UPET calculations with PET-OMAD-S guide the search. The target is a volume per atom of 16.17 Å³ for Cu3AsP (Pmm2), within 0.10 Å³. We vary the share of Cu replaced by Pd. We can run the calculation only at 0, 16.7, 66.7, 83.3 and 100 %.

Run one uses 0 % and yields 15.75 Å³.

With the first run placed at the extreme end of the range and its result too low, the search could only move in one direction. 16.7 % was therefore tried next, giving 16.15 Å³. This is close enough. We end the search here.